We search 10 crystals that contain arsenic for a Young's modulus of 116 GPa, within 8 GPa, and calculate the Young's modulus for one candidate at a time with PBEsol in the unnamed code. Earlier calculations give the volume per atom of each candidate, as listed below.

```
candidate	volume per atom (Å³)
RbSr2AsBr2 (P-6m2)	34.245
Sc3AgAs2Se2 (P-4m2)	26.999
Fe3As (Pm-3n)	11.655
Ga5As4P (Imm2)	22.114
ThAs (CsCl type)	23.385
Al3AgAs2Se2 (P-4m2)	23.496
AgPbAs (P4_2/mmc)	27.374
Ba2MgAs2 (Cmc2_1)	31.550
Cd2As3P (C2)	23.788
B7Sb2As2P3 (R3m)	13.859
```

The choice follows a trend from earlier results. In crystals that contain arsenic, the Young's modulus is mostly lower when the volume per atom is larger.

We start with Fe3As, whose Young's modulus comes out at 216 GPa. Because the result is too high, we move to a larger volume per atom and choose Ga5As4P (22.114 Å³). Its result is 112 GPa. That is close enough to 116 GPa, and the search ends with this crystal.